## Finding the biaxial strain in the (100) plane that gives Si (Cmcm) the wanted in-plane stress

This search looks for the biaxial strain in the (100) plane that gives Si (Cmcm) an in-plane stress of 3.338 GPa, within 0.400 GPa. All runs use SevenNet-0 in SevenNet. Only a fixed set of settings is available for runs, namely -3, -1.5, +1.5 and +3 %.

Our first run is at +1.5 %, with a result of 1.832 GPa. The value so far is too low. Since more stretching needs more tensile stress, the next setting to try is +3 %, and it gives 3.517 GPa. With that, the result is inside the tolerance and no further runs are needed. If we interpolate between the runs, the value would be exactly 3.338 GPa at about +2.84 %.